The aim is to find the share of Si replaced by Sn at which the maximum zone-centre vibration frequency of Si5GeN8 (Pm) reaches 946.8 cm⁻¹, within 10.0 cm⁻¹. Calculations with PET-OMAD-S in UPET 0.3.1 are used to answer this. Runs can be performed at 20, 60, 80 and 100 %, and at no settings in between.

We start at 80 %, where the calculation yields 900.6 cm⁻¹. The first value lies below the target, but with only one point the direction is unclear. A second run at 20 % gives 994.0 cm⁻¹. A straight line through the last two runs reaches the target at about 50 %. The nearest available setting is 60 %, which gives 942.6 cm⁻¹. The value is close enough to the target, and the search ends after three runs.